## Finding the strain along [001] under uniaxial stress at which ZrO2 (I4_1/amd) reaches a target volume per atom

The aim is the strain along [001] under uniaxial stress at which ZrO2 (I4_1/amd) has a volume per atom of 14.24 Å³, to within 0.02 Å³. Calculations use rigid-ion Morse in LAMMPS. Runs are restricted to -1.5, 0, +1.5 and +3 %, and the search is confined to these settings.

First, +1.5 %: the run gives 14.38 Å³.

It is known that stretching a crystal usually gives it more volume. Because the current value is too high, the next run used 0 % and obtained 14.25 Å³.

That result is within the tolerance, and the search stops after two runs.